The change in volume per atom of point defects in crystals that contain arsenic and the search for a target value

Which of 13 point defects in crystals that contain arsenic has a change in volume per atom of -1.14 %, within 0.10 %? To answer this, we run PBEsol calculations in VASP 6.6.1, one candidate at a time. From earlier calculations, I already know the distance to the site's neighbours of every candidate:

<table>
<tr><th>candidate</th><th>crystal structure</th><th>defect</th><th>mean distance to neighbours (Å)</th></tr>
<tr><td>Al3As2P</td><td>P3m1</td><td>8.33% Sn</td><td>2.60</td></tr>
<tr><td>AlGa2In3As6</td><td>P3m1</td><td>Te-doped, cell of 36 atoms</td><td>2.79</td></tr>
<tr><td>CuAsS</td><td>Pnma</td><td>25% Zn</td><td>2.38</td></tr>
<tr><td>Al4As3P</td><td>Pmm2</td><td>6.25% Pb</td><td>2.74</td></tr>
<tr><td>Al4Ga3As2P5</td><td>R3m</td><td>8.33% Pb</td><td>2.67</td></tr>
<tr><td>Al4AsP3</td><td>R3m</td><td>Ge-doped, cell of 32 atoms</td><td>2.44</td></tr>
<tr><td>BAs</td><td>zinc blende</td><td>S-doped, cell of 32 atoms</td><td>2.00</td></tr>
<tr><td>B3BiSbAs</td><td>P3m1</td><td>Si-doped, cell of 24 atoms</td><td>2.10</td></tr>
<tr><td>AlIn5As2N4</td><td>Cm</td><td>Sn-doped, cell of 36 atoms</td><td>2.26</td></tr>
<tr><td>B2SbAs</td><td>R3m</td><td>S-doped, cell of 64 atoms</td><td>2.09</td></tr>
<tr><td>Al4In2As5P</td><td>P3m1</td><td>Be-doped, cell of 36 atoms</td><td>2.58</td></tr>
<tr><td>BaPd2As2</td><td>P4/mmm</td><td>8.33% Sb</td><td>2.73</td></tr>
<tr><td>Al3In2AsP4</td><td>Imm2</td><td>12.5% Si</td><td>2.51</td></tr>
</table>

Earlier results show a trend for point defects in crystals that contain arsenic. When their distance to the site's neighbours is larger, their change in volume per atom is mostly larger as well, so I let this guide the choice. For the first candidate, Al3As2P with 8.33% Sn, we obtain 1.64 %. Because the result is too high, we move to a smaller distance to the site's neighbours and choose S-doped B2SbAs (2.09 Å). Its result is -0.32 %. To bring the result down, we look for a crystal with a smaller distance to the site's neighbours. S-doped BAs, at 2.00 Å, gives -1.15 %. That is close enough to -1.14 %, and the search ends with this crystal.